To find which of 13 films that contain oxygen has an electron affinity of 2.418 eV within 0.100 eV, candidates are calculated one at a time with PBE in the unnamed plane-wave code. Earlier calculations give the mean nearest-neighbour distance of each candidate, as listed below.

| candidate | crystal structure | film | mean nearest-neighbour distance (Å) |
|---|---|---|---|
| Mg2As2O7(110) | C2/m | 15.5 Å | 1.764 |
| Ba2YNbO6(110) | Fm-3m | 9.0 Å | 2.164 |
| VMnO4(100) | Pmn2_1 | 8.6 Å | 1.762 |
| MgZn3O4(11-20) | P3m1 | 8.2 Å | 1.940 |
| MgZn2O3(11-20) | P3m1 | 6.5 Å | 1.920 |
| MgTiO3(11-20) | R-3 | 7.6 Å | 1.888 |
| AlInO3(11-20) | R3c | 10.4 Å | 1.922 |
| LaClO(100) | P4/nmm | 6.2 Å | 2.563 |
| TaVO5(100) | Pmn2_1 | 7.5 Å | 1.754 |
| Zn3CdO4(11-20) | P3m1 | 8.4 Å | 1.972 |
| SiO2(10-10) | P3_121 | 15.9 Å | 1.601 |
| TiTaO4(110) | I4_1md | 9.5 Å | 1.936 |
| NaLaO2(110) | I4_1/amd | 6.8 Å | 2.249 |

The choice is guided by a trend seen in earlier results for films that contain oxygen: those with a larger mean nearest-neighbour distance mostly show a smaller electron affinity. Starting with TaVO5(100), the electron affinity comes out at 4.833 eV. To bring the value down, a crystal with a larger mean nearest-neighbour distance is chosen: Ba2YNbO6(110), at 2.164 Å. It gives 2.946 eV. Joining the last two results with a straight line points to a mean nearest-neighbour distance of roughly 2.279 Å. Of those left, NaLaO2(110), at 2.249 Å, is nearest. It gives 1.732 eV. The search ended without a match. Judging by the results so far and the rule that guided the search, the wanted crystal should have a mean nearest-neighbour distance between 2.164 Å and 2.249 Å, but none of the untried candidates falls in that range. The closest result was that of Ba2YNbO6(110), at 2.946 eV.